For Al2Ga5As5P2 (R3m), we search for the strain along [1-100] under uniaxial stress that gives a mean nearest-neighbour distance of 2.4067 Å within 0.0009 Å, calculating each setting with PET-MAD-S 1.6+D3(BJ) in UPET 0.3.1. Keep in mind that calculations are available only at -1.5, 0, +1.5 and +3 %, so the answer has to be one of these settings.

A first run at 0 % gives 2.4025 Å.

So far the result is too low. Recall that stretching a crystal usually moves its atoms apart. Following that, we try +1.5 % next and obtain 2.4061 Å. This meets the target of 2.4067 Å within the tolerance, so no further runs are needed.